Using RPBE in GPAW 26.7.0, we calculate the mean nearest-neighbour distance of 11 crystals that contain silver one by one until a value of 2.518 Å, within 0.010 Å, is found.

The table below lists the known mean atomic mass of every candidate.

```
candidate      structure  mean atomic mass (u)
Ni2AgSn            F-43m                  86.0
ZrAlAg2BO6           R3m                  40.1
Co2AgSn            F-43m                  86.1
Cu2AgSn            P-6m2                  88.4
AgPd2Sn            F-43m                 109.9
LiAg2              P-3m1                  74.2
AgMo           CsCl type                 101.9
InAg2Au             P3m1                 131.9
TiAlAgRu           I-4m2                  70.9
InAgO       half-Heusler                  79.6
AgHgO       half-Heusler                 108.2
```

The choice of the next candidate follows a tendency seen in earlier results for crystals that contain silver, where a higher mean atomic mass mostly goes with a larger mean nearest-neighbour distance. Starting with LiAg2, we obtain a mean nearest-neighbour distance of 2.821 Å. This is too high, so a crystal with a lower mean atomic mass comes next: ZrAlAg2BO6, whose mean atomic mass is 40.1 u. It gives 1.813 Å. The last two results define a straight line that reaches the target at a mean atomic mass of about 63.9 u. The nearest candidate still available is TiAlAgRu, with 70.9 u, and its result is 2.692 Å. The search ends here without a match for the target of 2.518 Å. The results obtained so far, read alongside the guiding rule, indicate that the wanted crystal should have a mean atomic mass between 40.1 u and 70.9 u. No candidate that remains untried has a mean atomic mass in this interval. Of the crystals computed, TiAlAgRu came closest, with a value of 2.692 Å.